## Searching crystals of space group Amm2 for a target effective electron mass

Here the question is which of 16 crystals of space group Amm2 gives an effective electron mass of 0.337 mₑ. A deviation of 0.040 mₑ is allowed. The effective electron mass is calculated candidate by candidate, using PBE in ABINIT. Earlier calculations give the band gap of each candidate. The table lists them.

```
candidate   band gap (eV)
Ba3Ti2PbO9          1.184
BaSrHfTiO6          2.857
NaLiCl2O8           5.324
CsRbSr2Cl6          5.170
Ba2ScTaO6           1.642
Al4AsP3             1.353
Al2GaIn5P8          1.032
Li8SiGeO8           4.460
NbInPb2O6           2.664
Li8GePbO8           1.930
Ag5PS4Cl2           1.286
BaZr2SnO6           3.211
MgZn2CdO4           0.791
Ga4AsP3             1.096
CsNbO3              3.784
Sr2ZrHfO6           3.572
```

The choice is guided by earlier results. In crystals of space group Amm2, the band gap and the effective electron mass mostly rise together. A larger band gap points to a larger effective electron mass.

1. The search begins with BaZr2SnO6. The effective electron mass is 0.722 mₑ.
2. The value is too high. The next crystal, Li8GePbO8, has a smaller band gap: 1.930 eV. It gives 0.654 mₑ.
3. That is too high. So the next crystal should have a smaller band gap. The choice is Ga4AsP3, with a band gap of 1.096 eV. It gives 0.088 mₑ.
4. A linear estimate from the last two results gives a band gap of about 1.463 eV. Al4AsP3 is nearest among those left. Its band gap is 1.353 eV, and it gives 0.311 mₑ.

This is the crystal we were looking for.